Choice of the pressure for a wanted density in HfCoNi2Si4 (Pm)

The pressure is sought at which the density of HfCoNi2Si4 (Pm) reaches 7.8 g/cm³, within 0.1 g/cm³. This is answered by calculations with PBEsol in VASP. No settings other than 0, 5, 10 and 20 GPa can be used for the runs.

At 0 GPa, a first value of 7.5 g/cm³ is obtained. The present value is too low. The side to search is set by a known relation: pressure raises the density. Accordingly 5 GPa is used. It yields 7.8 g/cm³. This lies within the tolerance of the target. The search is finished after two runs.